### Selection of a crystal with a given Young's modulus from crystals that contain lithium

It is to be determined which of 14 crystals that contain lithium reaches a Young's modulus of 18 GPa, with a tolerance of 4 GPa. The calculations are run one candidate at a time in SevenNet, with SevenNet-l3i5+D3(BJ). From earlier calculations, the following values of mean nearest-neighbour distance are available for the candidates:

| candidate | mean nearest-neighbour distance (Å) |
|---|---|
| Li3AgBr4 (R-3m) | 2.73 |
| Li4TaNb3O12 (R3) | 1.93 |
| LiBiCl4 (C2/m) | 2.63 |
| LiScSe2 (I4_1/amd) | 2.68 |
| LiCd5O3F5 (R3m) | 2.15 |
| RbLiBrCl (R3m) | 2.85 |
| NaLi7O4 (Cm) | 1.94 |
| Na3LiS4 (P-3m1) | 2.48 |
| Li9Bi2Sb (Immm) | 2.80 |
| Li2BiCl5 (I4/m) | 2.43 |
| Li2Ga2SeS3 (C2) | 2.32 |
| LiCdN (P2_1/c) | 2.08 |
| Li2MgSb2O7 (I4/mmm) | 2.02 |
| LiAsO3 (R-3c) | 1.76 |

For crystals that contain lithium, earlier results indicate that the Young's modulus is mostly lower when the mean nearest-neighbour distance is larger. This trend was applied when selecting candidates.

The first candidate is Na3LiS4, for which 32 GPa is obtained.

Too high a value is found, so the search moves to a larger mean nearest-neighbour distance. For LiBiCl4, with 2.63 Å, 20 GPa is obtained.

This crystal is therefore the one that was sought, and the search ends after two runs.